We look for the share of Sc replaced by Al at which Sc5InN6 (C2/m) has a lattice parameter a of 15.9455 Å. A deviation of up to 0.0600 Å is accepted. Each run is a vdW-DF-cx calculation with SIESTA. Only the settings 0, 20, 60, 80 and 100 % are available for runs.

Run 1 is at 100 % and gives 15.4381 Å. Run one sat at the edge of the available settings. The value it gave was too low. So the search can only move one way from here. Next up is 80 %, which gives 15.6859 Å. A straight line through the last two runs reaches the target at about 59 %. The nearest available setting is 60 %, which gives 15.9076 Å. The result falls within the tolerance. The search is done, with three runs in total.